At what biaxial strain in the (001) plane does the volume per atom of Co3Ni2Si10 (C2/m) reach 12.755 Å³, within 0.030 Å³? Calculations with PBE in SIESTA were used to find out. Calculations are available only at the following settings: -2.4, -1.2, 0, +1.2 and +2.4 %.

At 0 %, the starting point, the result is 13.064 Å³.

The value so far is too high. Since stretching a crystal usually gives it more volume, the next setting to try is -1.2 %, which gives 12.909 Å³.

From the last two runs, a linear estimate places the target at about -2.4 %. At -2.4 %, the closest available setting, the result is 12.752 Å³.

That is close enough to the target of 12.755 Å³, and the search ends.